# Matching a set work function within a group of sheets that contain tantalum

We search 8 sheets that contain tantalum for a work function of 4.487 eV, within 0.010 eV. Each candidate needs its own calculation. These use PBEsol in Quantum ESPRESSO 7.5.

Earlier calculations give the mean nearest-neighbour distance of every candidate. These values are listed below.

\begin{tabular}{lr}
\hline
candidate & mean nearest-neighbour distance (Å) \\
\hline
Ta3Te2S4 & 2.517 \\
TaNbSe2S2 & 2.497 \\
HfTaTe2S2 & 2.589 \\
TiTaTe2S2 & 2.537 \\
TaSnSeS3 & 2.478 \\
ZrTaTe2S2 & 2.593 \\
TaRhTe4 & 2.687 \\
TaMoTe4 & 2.735 \\
\hline
\end{tabular}

The choice is guided by earlier results for sheets that contain tantalum. In those, the mean nearest-neighbour distance and the work function mostly move in opposite directions. A larger mean nearest-neighbour distance therefore points to a smaller work function.

We start with HfTaTe2S2. The result is 4.662 eV. Too high. We move to a larger mean nearest-neighbour distance and choose TaRhTe4 (2.687 Å). The result is 4.486 eV. The result is close enough to the target. This crystal is the answer.